Selecting by formation energy among crystals that contain germanium

My question here is which of 13 crystals that contain germanium reaches a formation energy of -1.59 eV/atom, with a tolerance of 0.10 eV/atom. I answered it by calculating candidates one after another with SevenNet-0 in SevenNet. The table below gives the volume per atom for each candidate, as obtained in earlier calculations.

```
candidate   structure  volume per atom (Å³)
GeSe        rock salt                23.164
TiGeN2O            Cc                15.831
NiGe            P2_13                13.015
SiGe4            C2/m                22.818
MgSiGeSnN4         P1                12.972
Li8SiGeO8        Amm2                 9.653
Zr3GeO8          R-3m                10.929
Ge3As4           P6_3                27.897
Ba2Si3Ge       C222_1                27.004
MgFeGe          P-62m                15.046
SiGe2        P6_3/mmc                18.269
Si10GeSn4C         Cm                22.142
MgGeO2           R-3m                11.117
```

To choose among the candidates, I rely on a trend seen in earlier results for crystals that contain germanium: where the volume per atom is larger, the formation energy is mostly higher as well. The first candidate is MgFeGe, with a formation energy of -0.22 eV/atom. The result is above the target. Moving to a smaller volume per atom, I took Li8SiGeO8, at 9.653 Å³, which gives -2.20 eV/atom. On a linear estimate, the target corresponds to a volume per atom of about 11.314 Å³. Among the candidates not yet tried, MgGeO2 is closest with 11.117 Å³. Its result is -1.57 eV/atom. I stop here, since this crystal meets the target of -1.59 eV/atom.